The aim was to find the strain along [001] under uniaxial stress at which the volume per atom of Sr2TiNbO6 (P4/mmm) came to 12.511 Å³, within 0.020 Å³. The runs used PET-MAD-S 1.6 in UPET 0.3.1. Only a fixed set of settings was available for the simulations: -2.4, -1.2, 0, +1.2 and +2.4 %.

The search began at 0 %, which gave 12.592 Å³.
The value so far was too high. Since stretching a crystal usually gives it more volume, the next run used −1.2 %, which gave 12.504 Å³.
With that, the target of 12.511 Å³ was met, and the search stopped.
An interpolation between the runs put the exact value of 12.511 Å³ at about −1.10 %.